Target: a transverse speed of sound of 3.924 km/s (tolerance 0.070 km/s) for AlN (zinc blende), to be reached by adjusting the share of Al replaced by Sc. Method PBEsol, code unnamed. Calculations are limited to 0, 25, 50, 75 and 100 %.

At 50 %, the result is 4.152 km/s. This is above the target. One run does not show which way to go, so a second run is made at 25 %. It gives 4.901 km/s. The direction was wrong. Going to the other side, at 75 %, gives 3.794 km/s. Result: no setting within tolerance. Best available is 75 % at 3.794 km/s. The target of 3.924 km/s falls between 50 % and 75 %, and a linear fit between them gives about 66 %.